**The mean nearest-neighbour distance of Ga4SbAs3 (R3m) as a function of biaxial strain in the (0001) plane**

The question considered here is the biaxial strain in the (0001) plane at which Ga4SbAs3 (R3m) attains a mean nearest-neighbour distance of 2.4673 Å, with a tolerance of 0.0008 Å. Calculations with PBEsol, carried out in VASP, are used to answer it. Calculations are available only at -2.4, -1.6, -0.8 and 0 %.

Initially, a run is made at 0 %. It returns 2.4709 Å.

The value obtained so far is too high. Since stretching a crystal usually moves its atoms apart, the next setting is -1.6 %, which gives 2.4625 Å.

A linear estimate from the last two runs places the target at about -0.69 %. The run is made at -0.8 %, the nearest available setting, and gives 2.4667 Å.

This satisfies the tolerance. The search therefore ends, having required three runs in total.